## Adjusting the biaxial strain in the (001) plane to give Si7GeSn4 (Pm) a chosen density

For Si7GeSn4 (Pm), the task is to find the biaxial strain in the (001) plane at which the density comes to 4.386 g/cm³, give or take 0.009 g/cm³. The runs were done with PET-OMAD-S in UPET 0.3.1. Keep in mind that we can only run the calculations at -3, -2, -1 and 0 %, so the answer has to be one of those settings.

Starting at 0 %, the value is 4.205 g/cm³. The current result is too low, and stretching a crystal usually lowers its density. Putting those two together, the next setting to try was -1 %. It gave 4.265 g/cm³. The last two points, joined by a straight line, hit the target at about -3.0 %. The nearest setting to that is -3 %, which comes out at 4.386 g/cm³. This result is within the tolerance, which ends the search.